We look for a Debye temperature of 171 K, within 2 K, among 11 crystals that contain bromine. The Debye temperature is calculated with WC in SIESTA, one candidate at a time.

We do not need to calculate the mean atomic mass. It is known for all candidates:

| candidate | mean atomic mass (u) |
|---|---|
| Tl2BrCl (R-3m) | 131.0 |
| In2BrCl (R-3m) | 86.2 |
| LiAg2Br3 (Cmmm) | 77.1 |
| Cs2IBr (Heusler) | 118.2 |
| Cs2AgAsBr6 (Fm-3m) | 92.8 |
| CsBr (rock salt) | 106.4 |
| Cs2BrCl (Heusler) | 95.3 |
| Cs2AgBiBr6 (Fm-3m) | 106.2 |
| Cs2InAgBr6 (Fm-3m) | 96.8 |
| CsBr (CsCl type) | 106.4 |
| Sr2AsBr (R-3m) | 82.5 |

Among crystals that contain bromine, a higher mean atomic mass mostly goes with a lower Debye temperature, according to earlier results. That helps us pick the next candidate.

First up is CsBr (CsCl type), with a Debye temperature of 148 K. That is too low. So next we pick a crystal with a lower mean atomic mass: Cs2BrCl, at 95.3 u. It gives 166 K. The linear estimate from the last two results is a mean atomic mass of about 92.2 u. Cs2AgAsBr6, at 92.8 u, is the nearest one left. Its result is 170 K. This is the crystal we were looking for.